This search aims to find the strain along [0001] under uniaxial stress at which MgBe2N2 (P-3m1) attains a volume per atom of 7.62 Å³, to within 0.01 Å³, using PET-MAD-S 1.6 calculations in UPET 0.3.1. Only the settings -1, -0.5, 0, +0.5 and +1 % were available for the calculations, and any answer must be drawn from them.

The first run, at +0.5 %, gives 7.59 Å³. The value so far was too low. Because stretching a crystal usually gives it more volume, the next run used +1 %, which gave 7.62 Å³. The result falls within the tolerance, which ends the search after two runs.